### How I found the thickness of a hydrogen-capped film with (010) faces for a chosen minimum direct gap in Ge2SnC3 (Imm2)

At what thickness of a hydrogen-capped film with (010) faces does Ge2SnC3 (Imm2) reach a minimum direct gap of 1.95 eV, within 0.05 eV? I worked it out with r2SCAN calculations in the unnamed code. I can only run the calculations at 5, 10, 15 and 20 Å, so the answer has to come from one of those settings.

I started at 5 Å and got 2.94 eV.
With the first run placed at one end of the range of settings and its result too high, all remaining candidates lie on a single side. Among them, 15 Å comes next, and it gives 1.96 eV.
That meets the target within the tolerance, after two runs.